Screening of crystals that contain indium for a target maximum zone-centre phonon frequency without LO shift

For 8 crystals that contain indium, the maximum zone-centre phonon frequency without LO shift is computed one by one with PET-OMAD-S using UPET, until a value of 351 cm⁻¹ within 10 cm⁻¹ is found. Known values of the mean atomic mass are given for all candidates in the following table.

```
candidate,mean atomic mass (u)
Y2Sc2InN5 (R3m),45.26
InN (wurtzite),64.41
Cs2InAuCl6 (P4/mmm),79.03
AlIn2As2P (P3m1),72.91
In2Ag2Si (Cm),94.69
In4Cu3Au (P2/m),105.86
Al3InAs4 (P-43m),61.93
InAlN2 (I-42d),42.45
```

In earlier results for crystals that contain indium, the mean atomic mass and the maximum zone-centre phonon frequency without LO shift mostly change in opposite directions: a higher mean atomic mass is accompanied by a lower maximum zone-centre phonon frequency without LO shift. The choice of candidates follows this trend. Starting with In2Ag2Si, the result is 198 cm⁻¹. As the value lies below the target, Cs2InAuCl6 is selected, having a lower mean atomic mass of 79.03 u. It gives 286 cm⁻¹. By a straight line through the last two points, the target lies near a mean atomic mass of 67.46 u. InN, with 64.41 u, comes closest and gives 554 cm⁻¹. A straight line through the last two results puts the target at a mean atomic mass of about 75.48 u. Of the remaining candidates, AlIn2As2P comes nearest (72.91 u) and gives 350 cm⁻¹. The target, 351 cm⁻¹, is met by this crystal, which is therefore the one sought.